Finding the strain along [100] under uniaxial stress that gives Ga6AsP5 (P-4m2) a chosen mean nearest-neighbour distance

The aim here is to find the strain along [100] under uniaxial stress at which the mean nearest-neighbour distance of Ga6AsP5 (P-4m2) comes to 2.3612 Å, within 0.0004 Å. Each step is a PBEsol calculation run in VASP. Since calculations could be done at -1, -0.5, 0, +0.5 and +1 % only, the question must be answered among these values.

We begin at 0 % and obtain 2.3645 Å. Because stretching a crystal usually moves its atoms apart and the current value is too high, the search moves to -1 %. The result there is 2.3576 Å. The linear estimate from the last two runs is about -0.48 %. The nearest setting we can use is -0.5 %, giving 2.3611 Å. This lies within the tolerance, so 2.3612 Å counts as reached after three runs in total.